Target: a band gap of 1.141 eV, within 0.090 eV. Candidates: 10 crystals that contain aluminium. Method: PW91 in ABINIT, one candidate per run. The table below gives the mean atomic mass for each candidate.

| candidate | structure | mean atomic mass (u) |
|---|---|---|
| AlIn2N3 | Immm | 49.77 |
| ScAl2GaN4 | P3m1 | 28.08 |
| NbAl3 | I4/mmm | 43.46 |
| AlAgTe2 | P-3m1 | 97.51 |
| YAl2GaN4 | P3m1 | 33.58 |
| Al2GaInN4 | P3m1 | 36.82 |
| GaAlP2 | P-4m2 | 39.66 |
| Al4AsP3 | Amm2 | 34.47 |
| NbAlO4 | P-4m2 | 30.65 |
| Al3AsP2 | P3m1 | 36.30 |

In earlier results for crystals that contain aluminium, mean atomic mass and band gap mostly change in opposite directions. Candidates are chosen accordingly.

The search starts with YAl2GaN4, which gives 1.846 eV. Since the value is above the target, NbAl3 is chosen next for its higher mean atomic mass of 43.46 u. It yields 0.000 eV. Fitting a straight line to the last two points, the target corresponds to a mean atomic mass near 37.35 u. Al2GaInN4, at 36.82 u, is the nearest candidate left and yields 1.089 eV. The crystal therefore matches the target, and no further candidates are needed.